The goal is a minimum direct gap of 1.04 eV for AlGaAsP (Pm), give or take 0.02 eV. The question is what strain along [010] under uniaxial stress gets there. We use PBE calculations in GPAW 26.7.0 to find out. These calculations start from structures that were already relaxed with PBEsol. Runs were possible at a fixed set of settings only. These were -4.5, -3, -1.5 and 0 %.

A first calculation at 0 % gives 1.44 eV. With −1.5 %, the value is 1.36 eV. This setting comes next because the first run, at one end of the range, gave a value that was too high. Only one side was left to try.

That step went the right way but not far enough. So we go on to −4.5 %. It gives 1.05 eV. The value is within the tolerance. No further runs are needed.